The biaxial strain in its plane at which Hf6TeSeS10 (single layer) reaches a set band gap

The target is a band gap of 1.084 eV for Hf6TeSeS10 (single layer), with a tolerance of 0.020 eV. The setting varied is the biaxial strain in its plane. Each run uses PBE in Quantum ESPRESSO. Calculations are available only at 0, +1, +2 and +3 %.

The starting point is 0 %. There the value is 0.729 eV. A value that is too low came from the first run. That run used a setting at the end of the range. The remaining candidates all lie on one side. +1 % comes next. The result is 0.851 eV. A linear estimate from the last two runs puts the target near +2.9 %. The closest setting that can be used is +3 %. The run there gives 1.073 eV. The target of 1.084 eV is reached within the tolerance. The search ends after three runs.